The question was at which strain along [010] under uniaxial stress the minimum direct gap of Ta2O5 (Cmmm) comes to 2.761 eV, within 0.005 eV. I answered it by calculations with PBEsol in VASP. Please keep in mind that the runs are restricted to 0, +0.8, +1.6 and +2.4 %.

The first run, at 0 %, gave 2.732 eV. +0.8 % was tried next, because the first run, made at the end of the range of settings, gave a value that was too low and left candidates on one side only. It gave 2.764 eV. As this is within the tolerance, no further runs were needed. The search took two runs in total.